**Selecting from crystals of space group P-4m2 that contain selenium by isotopically pure lattice thermal conductivity at 300 K**

The question is which of 12 crystals of space group P-4m2 that contain selenium comes within 2 W/(m K) of an isotopically pure lattice thermal conductivity at 300 K of 13 W/(m K). Calculations with PBEsol in VASP check one candidate at a time.

Each candidate already has a calculated Debye temperature. The values are these:

```
candidate  elastic Debye temperature (K)
MgCdSe2                            203.7
ZnBeSe2                            341.4
Cd2TeSe                            169.3
Zn2SeS                             309.1
MgHgSe2                            175.7
Be2TeSe                            379.8
MgZnSe2                            249.0
Zn3CdSe4                           244.8
Zn2TeSe                            241.4
Be4Te3Se                           352.5
ZnCdSe2                            220.6
Cd2SeS                             198.6
```

Among crystals of space group P-4m2 that contain selenium, earlier results show that a higher Debye temperature mostly goes with a higher isotopically pure lattice thermal conductivity at 300 K. This guides the choice.

The first calculation treats Zn3CdSe4 and yields 8 W/(m K).

The result falls short of the target. We move to a higher Debye temperature and pick MgZnSe2 (249.0 K), which gives 13 W/(m K).

This crystal meets the target of 13 W/(m K). The search ends after two runs.